# Selection among crystals of space group P-3m1 by maximum zone-centre phonon frequency without LO shift

Among 12 crystals of space group P-3m1, we seek one with a maximum zone-centre phonon frequency without LO shift of 131.28 cm⁻¹ within 20.00 cm⁻¹. The maximum zone-centre phonon frequency without LO shift is calculated for one candidate at a time with PBE in VASP 6.6.1.

The following table gives the bulk modulus of the candidates, taken from previous calculations.

| candidate | bulk modulus (GPa) |
|---|---|
| LaIn2N3 | 135.70 |
| Al6CuPt2 | 112.98 |
| ScAl2GaO6 | 195.96 |
| CaMg2N2 | 101.40 |
| AlInCu2S4 | 65.62 |
| CaCd2As2 | 49.73 |
| KInBr2 | 14.72 |
| Ge2PbS3 | 58.76 |
| Na3I2Cl | 17.54 |
| Ge2PbSe3 | 52.96 |
| CsTlBr2 | 12.90 |
| SrAl2Ga2 | 42.44 |

The choice of the next candidate is informed by earlier results for crystals of space group P-3m1, in which the maximum zone-centre phonon frequency without LO shift tends to be higher where the bulk modulus is higher.

For the first candidate, CaCd2As2, the calculation yields 178.23 cm⁻¹. The result being too high, the search proceeds to SrAl2Ga2, whose bulk modulus of 42.44 GPa is lower. It returns 244.35 cm⁻¹. For SrAl2Ga2, the value departed from the target against expectation, so the bulk modulus alone does not determine the outcome. The search proceeds nonetheless. With the result too high, CsTlBr2 is selected for its lower bulk modulus (12.90 GPa). Its calculated value is 87.10 cm⁻¹. A linear estimate places the target at a bulk modulus of about 21.20 GPa. Among the candidates still available, Na3I2Cl (17.54 GPa) lies nearest and returns 188.58 cm⁻¹. This result is too high, so a crystal with a lower bulk modulus is chosen next: KInBr2, with a bulk modulus of 14.72 GPa. It gives 121.70 cm⁻¹. Its result meets the target of 131.28 cm⁻¹, so this is the crystal that was looked for.